To find the share of Ge replaced by Ti at which Ge2N2O (Cmc2_1) has a bulk modulus of 81.4 GPa (within 1.0 GPa), I ran PBEsol calculations in VASP. Runs are restricted to the following settings: 25, 50, 75 and 100 %.

The first run is at 25 % and gives 76.1 GPa. The opening run was at the limit of the settings and gave too low a value. All other settings are therefore on the same side, and 75 % came next. It returned 90.6 GPa. Drawing a straight line through the last two results gives roughly 43 %. The next run is at 50 %, the nearest available setting, and gives 82.0 GPa. At 50 % the result is 82.0 GPa, so the target is met after three runs.